Among 11 crystals that contain niobium, I searched for one with a density of states near the Fermi level of 0.41 states/eV per atom, to within 0.02 states/eV per atom, calculating candidates one by one with PBEsol in ABINIT 10.8.3.

Earlier calculations give the following mean nearest-neighbour distance for the candidates:

```
candidate   structure  mean nearest-neighbour distance (Å)
Nb5Mo3         P4/mmm                                2.757
TaNbW2           Pmmm                                2.773
Zr2HfNb2N5       I4mm                                2.216
TaNbC2          P-6m2                                2.255
NbAg        CsCl type                                2.827
TiNbAlC         P-3m1                                2.315
NbAlWC          P-3m1                                2.295
NbAg             R-3m                                2.810
Nb3W            Fm-3m                                2.803
NbW3             Cmmm                                2.724
HfNbN2          P-6m2                                2.211
```

Among crystals that contain niobium, a larger mean nearest-neighbour distance has mostly gone with a higher density of states near the Fermi level in earlier results, so I let that guide which candidate to try. My first calculation is for HfNbN2. The result is 0.34 states/eV per atom. That is too low, so I take a crystal with a larger mean nearest-neighbour distance: NbAlWC, with 2.295 Å. It gives 0.41 states/eV per atom. That matches the target of 0.41 states/eV per atom, so the search ends here after two runs.